## Searching among crystals of space group P6_3/mmc for a target maximum zone-centre phonon frequency without LO shift

The search covers 10 crystals of space group P6_3/mmc, of which one with a maximum zone-centre phonon frequency without LO shift of 370.9 cm⁻¹, to within 30.0 cm⁻¹, is required. Each candidate is calculated individually with PBEsol in VASP.

The candidates, together with their bulk moduli from earlier calculations, are listed below.

| candidate | bulk modulus (GPa) |
|---|---|
| NaHgSb | 27.5 |
| LiNbS2 | 88.3 |
| Rb3As | 12.1 |
| LiAgGe | 68.8 |
| AlN | 214.8 |
| BaLiAs | 39.1 |
| ScAlO3 | 206.5 |
| TaC | 269.9 |
| GaCuSe2 | 60.1 |
| AlCuO2 | 182.0 |

Earlier results for crystals of space group P6_3/mmc show that those with a higher bulk modulus mostly have a higher maximum zone-centre phonon frequency without LO shift, and this guides the choice of candidates.

1. AlN is calculated first and gives 688.0 cm⁻¹.
2. This result is too high, so a crystal with a lower bulk modulus is taken next: LiNbS2, with a bulk modulus of 88.3 GPa. It gives 463.3 cm⁻¹.
3. A straight line through the last two results places the target at a bulk modulus of about 36.3 GPa. Of the remaining candidates, BaLiAs comes closest, with 39.1 GPa, and gives 345.4 cm⁻¹.

The result matches the target of 370.9 cm⁻¹, so this crystal is the one sought.